I searched for the share of Cl replaced by I at which the transverse speed of sound of LiCl (rock salt) comes to 2.21 km/s, with a tolerance of 0.07 km/s, running PBEsol in Quantum ESPRESSO 7.5. My runs are limited to 0, 25, 50, 75 and 100 %, with nothing in between.

First I tried 100 %. That gives 1.86 km/s. A run at one limit of the range gave a value that is too low. The search can only move inward from there. Next comes 50 %, with a result of 2.22 km/s. Since this is within the tolerance, I ended the search here.